Finding the biaxial strain in the (0001) plane that gives PdTe2 (CdI2 type) a chosen density

The goal is to find the biaxial strain in the (0001) plane that gives PdTe2 (CdI2 type) a density of 8.25 g/cm³, within 0.01 g/cm³. Calculations with PBEsol in VASP are used for this. Runs are possible only at the following settings: 0, +1, +2 and +3 %.

At 0 %, the first run gives 8.38 g/cm³. So far the result is too high. Since stretching a crystal usually lowers its density, the next setting should be +1 %. The run with +1 % gives 8.31 g/cm³. A straight line through the last two runs reaches the target at about +1.9 %. The nearest available setting is +2 %. It gives 8.25 g/cm³. The target of 8.25 g/cm³ is met within the tolerance. The search took three runs.